Target: a density of 4.813 g/cm³ for Y2ScAlO6 (P-6m2), within 0.010 g/cm³. Variable: pressure. Method: PBEsol in Quantum ESPRESSO 7.5. The available settings are limited to 0, 3, 6 and 9 GPa.

First run, at 3 GPa: 4.667 g/cm³. The result so far is too low, and pressure raises the density. This points to 6 GPa, which gives 4.741 g/cm³.

By a linear estimate the target lies at about 8.9 GPa. The next run is at the nearest available setting, 9 GPa: 4.812 g/cm³. The target is 4.813 g/cm³, and this result is within tolerance. The search ends after three runs.

The following table lists each of the runs above in the order in which they were carried out.

```
pressure (GPa)  density (g/cm³)
3                         4.667
6                         4.741
9                         4.812
```